The question is this. At which pressure does the product of resistivity and mean free path of Mo (bcc) reach 5.58 ×10⁻¹⁶ Ω m², within 0.03 ×10⁻¹⁶ Ω m²? Calculations with PBEsol in VASP 6.6.1 will answer it. Only the settings 0, 5, 10 and 20 GPa can be computed. Values between them are not available.

The search starts at 0 GPa, which gives 5.86 ×10⁻¹⁶ Ω m². The value from the first run is too high. That run used the outermost setting, so nothing lies further in that direction. We therefore turn to 5 GPa, and obtain 5.72 ×10⁻¹⁶ Ω m². On a linear estimate, the target lies at about 10.0 GPa. The nearest setting we can use is 10 GPa. There the value is 5.58 ×10⁻¹⁶ Ω m². The target of 5.58 ×10⁻¹⁶ Ω m² is thus met. The search required three runs.